## A bulk modulus to order: picking from crystals with the spinel structure

To find which of 11 crystals with the spinel structure reaches a bulk modulus of 132.67 GPa, to within 5.00 GPa, the candidates go through SevenNet-0 calculations in SevenNet 0.13.0 one at a time.

The following table lists the volume per atom of the candidates, known from earlier calculations.

```
candidate,volume per atom (Å³)
Sc2CdO4,13.4
La2CdS4,29.5
MgAl2S4,19.1
Cr2NiS4,16.2
ZnIn2O4,13.3
ZnGa2O4,10.8
Ni2CuS4,15.5
MgAl2O4,9.7
LiMn2Se4,21.5
ZnAl2O4,9.8
Al2CdS4,19.9
```

The search is guided by earlier results for crystals with the spinel structure, in which a larger volume per atom usually came with a lower bulk modulus. Calculated first, Ni2CuS4 yields a bulk modulus of 109.95 GPa. The value falls short, which calls for a smaller volume per atom. Next comes ZnIn2O4, with 13.3 Å³, and it yields 135.21 GPa. This is the crystal the search was looking for, found after two runs.